This search looks for the pressure at which Al4O5 (Cmcm) reaches a minimum direct gap of 1.669 eV, within 0.010 eV. I ran the calculations with HSE06@PBE in GPAW 26.7.0. The crystal structures were relaxed beforehand with PBEsol. The available settings are limited to 0, 2.5, 5, 7.5 and 10 GPa, and I have no runs at any other value.

At 0 GPa, the first result was 1.833 eV. I started at the end of the available range and got a value that was too high. That leaves only the settings on one side, and I continued with 2.5 GPa, which gave 1.746 eV. The linear estimate from the two latest runs is 4.7 GPa. Taking the nearest setting, 5 GPa, I obtained 1.674 eV. The result lies within the tolerance of the target, so no further runs are needed.